### Setting the density of CuScO2 (R-3m): a search over biaxial strain in the (10-10) plane

The question is which biaxial strain in the (10-10) plane brings the density of CuScO2 (R-3m) to 4.63 g/cm³, within 0.01 g/cm³. Calculations with PBEsol in VASP answer it. The available settings are limited to 0, +1, +2 and +3 %.

Run 1 at +2 % yields 4.52 g/cm³.

The last result was too low. Given that stretching a crystal usually lowers its density, 0 % is chosen next. It yields 4.63 g/cm³. The target was 4.63 g/cm³. This result is within tolerance, and the search stops here.